**A wanted volume per atom for CoSe (NiAs type), reached by changing the strain along [0001] under uniaxial stress**

Search over strain along [0001] under uniaxial stress for CoSe (NiAs type). Target volume per atom: 13.78 Å³ within 0.01 Å³. Each run is a PBEsol calculation in the unnamed code. The choice is limited to -3.6, -2.4, -1.2 and 0 %. Runs at other settings are not possible.

The search starts at 0 %, which gives 13.92 Å³.

The result is too high. From physics, stretching a crystal usually gives it more volume. That points to −2.4 % as the next setting. −2.4 % gives 13.79 Å³. This lies within the tolerance. The search ends.